Let us find, among 13 crystals of space group P321 that contain fluorine, one whose lattice parameter a is 8.737 Å within 0.030 Å. We calculate the candidates one by one with PBE+U in VASP.

Each candidate's mean atomic mass is known in advance and listed here.

| candidate | mean atomic mass (u) |
|---|---|
| LiMnGaF6 | 27.3 |
| MgFeAgF6 | 33.6 |
| NaFeCuF6 | 28.5 |
| ZnFeAgF6 | 38.1 |
| LiScNiF6 | 25.0 |
| LiMnBiF6 | 42.8 |
| CrNiCuF6 | 32.0 |
| Mn2AgF6 | 36.9 |
| MnFe2Cu6F18 | 33.0 |
| LiVCuF6 | 26.2 |
| NaVCoF6 | 27.4 |
| AlNiAgF6 | 34.2 |
| MnCrAgF6 | 36.5 |

This trend holds for crystals of space group P321 that contain fluorine in earlier results: a higher mean atomic mass mostly comes with a larger lattice parameter a. It helps us decide which candidate to try.

The first candidate is MnFe2Cu6F18. Its lattice parameter a comes out as 9.048 Å. Too high a result points to a lower mean atomic mass, and LiVCuF6, at 26.2 u, is calculated next, yielding 8.731 Å. This crystal fits the target, and the search is done.